## Target uniaxial stress for ScAlInN3 (P3m1): a scan over strain along [0001] under uniaxial stress

The aim is to find the strain along [0001] under uniaxial stress at which the uniaxial stress of ScAlInN3 (P3m1) reaches -3.1 GPa, within 0.4 GPa. Calculations with r2SCAN in VASP answer this. The set of possible settings was limited to -2.4, -1.2, +1.2 and +2.4 %.

A first calculation at +2.4 % returns 4.1 GPa. The value obtained so far is too high. Since more stretching needs more tensile stress, the search moves to +1.2 %. This run gives 1.9 GPa. By a linear estimate, the target lies at roughly -1.5 %. The run is made at -1.2 %, the nearest available setting. It returns -1.7 GPa. The last two runs suggest, on a straight line, a setting of about -2.1 %. The closest available choice is -2.4 %, which gives -3.1 GPa. The result falls within the tolerance. In total, the search took four runs.